The target is a minimum direct gap of 2.95 eV for ZnS (zinc blende), with a tolerance of 0.04 eV. The thickness of a film with (110) faces is varied between runs, each calculated with LDA in GPAW. All calculations use structures relaxed beforehand with r2SCAN. At settings other than 3.9, 7.7, 11.6 and 15.4 Å, no runs could be done.

The first run, at 15.4 Å, gives 2.16 eV.

At the outermost setting the first result falls short of the target. The remaining candidates all lie on one side of it, so 7.7 Å follows, with the result 2.37 eV.

The direction was correct, the step too small. Continuing to 3.9 Å gives 2.97 eV.

With this value the tolerance is met, and the search is complete.